Calculations with PBEsol in VASP are used to find out at which pressure the volume per atom of Mg2SiO4 (spinel) equals 9.275 Å³, within 0.020 Å³. Only the following settings are available for runs: 0, 2.5, 5 and 7.5 GPa.

The first run, at 5 GPa, gives 9.171 Å³. Our current result is too low. We know that pressure lowers the volume per atom, and this tells us to move to 0 GPa. There the value is 9.410 Å³. If the value changes linearly, the target lies at about 2.8 GPa. So we take 2.5 GPa, the nearest setting, and find 9.287 Å³. Since this is within the tolerance, the search is finished after three runs.